The target was a band gap of 4.003 eV, within 0.200 eV, and the candidates were 11 crystals of space group C2/m that contain oxygen. I calculated them one at a time with SCAN in VASP. The structures were not relaxed in these runs, as that had already been done with PBEsol. The mean atomic mass of each candidate was already known and is listed below.

```
candidate  mean atomic mass (u)
Li4HgGeO4                  36.5
ScAlBi2O6                  58.6
ScAlO3                     24.0
Si3SnO8                    27.6
Mg4ZnO5                    24.3
Fe2SO                      39.9
ScInO3                     41.6
KCrO2                      30.8
LaMg2TaO6                  46.4
ScGaO3                     32.5
FeNiO2                     36.6
```

I relied on a trend seen in earlier results for crystals of space group C2/m that contain oxygen: a higher mean atomic mass mostly came with a smaller band gap.

My first pick was ScAlO3, with a result of 4.831 eV.

That was too high, so I took a crystal with a higher mean atomic mass next: Si3SnO8, with a mean atomic mass of 27.6 u. It gave 4.091 eV.

The result was within the tolerance, so the search among the crystals ended here after two runs.